Finding a crystal with a set minimum direct gap among crystals that contain scandium

Among 14 crystals that contain scandium, we look for one with a minimum direct gap of 4.23 eV, to within 0.10 eV. Calculations use LDA in SIESTA, one candidate per run. Earlier calculations give the following values of mean nearest-neighbour distance for the candidates:

| candidate | structure | mean nearest-neighbour distance (Å) |
|---|---|---|
| ScAl3O6 | R3 | 1.87 |
| ScTaO4 | P2_1 | 2.00 |
| ScAlSb2O6 | Pmm2 | 1.94 |
| Sc3Al2N5 | Immm | 2.09 |
| Ba2ScTaO6 | P4/mmm | 2.15 |
| ScAlInN3 | P3m1 | 2.16 |
| Ba3Sc2O5F2 | I4/mmm | 2.25 |
| ScPtSb | half-Heusler | 2.72 |
| Sc2AlN3 | C2/c | 2.11 |
| BaSc2B2O7 | R32 | 1.61 |
| Sc2Ge2S5 | P-3m1 | 2.56 |
| Sc3InN4 | Cmmm | 2.21 |
| ScGaO3 | I4/mcm | 1.95 |
| Sc2TaNbO8 | P2 | 1.94 |

We choose candidates with one rule in mind: in earlier results for crystals that contain scandium, those with a larger mean nearest-neighbour distance mostly had a smaller minimum direct gap.

We start with ScGaO3. Its minimum direct gap comes out as 2.56 eV. That's too low, so next is a crystal with a smaller mean nearest-neighbour distance: BaSc2B2O7, at 1.61 Å. It gives 4.22 eV. The value is within the tolerance, so the search ends with this crystal after two runs.